Finding the biaxial strain in the (0001) plane at which NbV2N3 (P-6) reaches a given volume per atom

Which biaxial strain in the (0001) plane gives NbV2N3 (P-6) a volume per atom of 10.45 Å³, within 0.02 Å³? Runs with r2SCAN in VASP settle the question. Calculations are available only at the following settings: 0, +0.75, +1.5 and +2.25 %.

The run at 0 % comes first and gives 10.09 Å³. The value so far is too low. Since stretching a crystal usually gives it more volume, the next run uses +1.5 %, which gives 10.33 Å³. A linear estimate from the last two runs points to about +2.25 %. The closest setting available is +2.25 %, which gives 10.46 Å³. The value falls inside the tolerance around the target, 10.45 Å³, and the search ends.